A wanted volume per atom for TiNbN2 (P4/mmm) by adjusting the strain along [001] under uniaxial stress

The aim is the strain along [001] under uniaxial stress at which TiNbN2 (P4/mmm) has a volume per atom of 9.90 Å³, to within 0.01 Å³. Calculations use PBEsol in VASP 6.6.1. The available settings are -1.6, -0.8, 0, +0.8 and +1.6 %. No other setting can be run.

A first run at 0 % yields 9.95 Å³.

It is known that stretching a crystal usually gives it more volume. Because the current value is too high, the next run used −0.8 % and obtained 9.90 Å³.

That result is within the tolerance, and the search stops after two runs.